We now seek, among 11 crystals of space group C2/m, a crystal with a formation energy of -3.0725 eV/atom, allowing 0.1000 eV/atom. The formation energy is obtained with PBEsol in Quantum ESPRESSO 7.5 for one candidate after another. The following table lists the known mean atomic mass of every candidate.

```
candidate   mean atomic mass (u)
Ta5MoC6                       89
Li2IrS3                       50
Zr6Al2CO                      63
TaNb4C5                       61
Ti3SiO8                       25
YScAlN3                       34
Ti2TaNbO8                     41
Y6ScAlN8                      45
Sb2Te2Se                     116
Al2InCu3O6                    38
HfGe3O8                       44
```

The choice is guided by what earlier results show for crystals of space group C2/m: a higher mean atomic mass usually comes with a higher formation energy.

We begin with Ti2TaNbO8 and obtain -2.9175 eV/atom. To bring the value down, we move to a lower mean atomic mass and take YScAlN3, at 34 u. The calculation gives -1.5601 eV/atom. With YScAlN3 the value moved the wrong way. The mean atomic mass guides the search, but it does not decide everything, and we carry on. Since the value is too high, the next candidate is Ti3SiO8, with a lower mean atomic mass of 25 u. Its result is -3.0144 eV/atom. This crystal is therefore the one we were looking for.